The question here is at which share of S replaced by Se the electronic permittivity of NaYS2 (R-3m) reaches 6.10, within 0.04. We answer it with PBEsol calculations in the unnamed plane-wave code. We were able to run the calculations at 0, 33.3, 50, 83.3 and 100 %, and at no other settings.

The initial setting is 33.3 %, and it gives 5.65. The first value is too low. A run at 0 % is needed to establish the direction, and it gives 5.38.

Based on a linear estimate through the last two runs, the target should lie at about 89 %. At 83.3 %, the nearest available setting, the result is 6.07. The result is close enough to the target of 6.10, and the search stops after three runs.